Question: which of the 16 crystals of space group P4/mmm has a density of 7.063 g/cm³, within 0.090 g/cm³? The density is calculated with rigid-ion Morse in LAMMPS 22 Jul 2025, one candidate at a time.

Already available for all candidates is the mean atomic mass:

```
candidate    mean atomic mass (u)
Sr2ZrTiO6                   41.03
BaSc2ZrO6                   41.45
Ca2TiSnO6                   34.27
Sr3Zr2SnO9                  47.20
Ba2CaTi3O9                  40.16
BaCaTi2O6                   36.91
BaSr2Zr3O9                  48.68
Ba2ZrTiO6                   50.97
BaMgO2                      48.41
Ba4Zr3SnO12                 56.68
BaZrAl2O6                   37.85
Ba4SrSn5O15                 58.82
Sr2ZrSnO6                   48.12
ZrSiO4                      30.55
Ba3TiSn2O9                  56.08
Ba2GeSnO6                   56.20
```

In earlier results for crystals of space group P4/mmm, the density is mostly higher where the mean atomic mass is higher. This is used to select among the candidates.

Run 1, BaMgO2: 4.885 g/cm³. Too low. Next candidate, higher in mean atomic mass: Ba4SrSn5O15 (58.82 u), with 7.014 g/cm³. This crystal is the one sought, and the search ends.